### Matching a wanted Young's modulus within crystals of space group R3m

The aim is to find, among 10 crystals of space group R3m, one whose Young's modulus comes to 69.0 GPa, within 5.0 GPa. I ran PBEsol in the unnamed code for one candidate at a time.

Here are the candidates with their volume per atom, as found in earlier calculations:

| candidate | volume per atom (Å³) |
|---|---|
| TiTaC | 13.2 |
| MgZn3SiSnO8 | 10.6 |
| CaB3C3 | 9.9 |
| TiSi8SnC10 | 11.1 |
| Zn3CdSeS3 | 21.3 |
| Cd5Te4Se | 32.9 |
| LaSbO3 | 20.4 |
| Cd2PCl | 27.2 |
| Ga2In5N7 | 14.3 |
| ZnInAsSe | 25.4 |

The choice of candidates follows earlier results for crystals of space group R3m: there, those whose volume per atom is larger mostly have a Young's modulus that is lower.

First I calculated TiSi8SnC10 and got 286.1 GPa. The value lies above the target, so I went on to Cd5Te4Se, whose volume per atom is larger (32.9 Å³). It gave 38.5 GPa. That is too low, so I moved to a crystal with a smaller volume per atom: Cd2PCl, at 27.2 Å³. It gave 25.3 GPa. The result for Cd2PCl moved away from the target, against the rule of thumb, so the volume per atom is not all that counts here. I carried on with the search regardless. Since the result was too low, the next candidate needed a smaller volume per atom. I chose Zn3CdSeS3, with 21.3 Å³, and got 72.7 GPa. That is the crystal I was looking for: Zn3CdSeS3, with 72.7 GPa, found in four runs.